Calculations at the PBEsol level in SIESTA 5.4.2 were used to locate the share of N replaced by C at which ZrHf5N6 (C2/m) attains a lattice parameter b of 3.2230 Å, to within 0.0040 Å. Runs can be carried out only at 0, 33.3, 50, 83.3 and 100 %, with no intermediate settings.

Starting at 50 %, we obtain 3.2349 Å. The result lies above the target. Because the direction of change is not yet known, a second run at 100 % was performed, which gives 3.2702 Å. The linear estimate based on the last two runs is about 33 %, and the closest setting that can be used, 33.3 %, gives 3.2230 Å. This value is within the tolerance, so the search ends after three runs.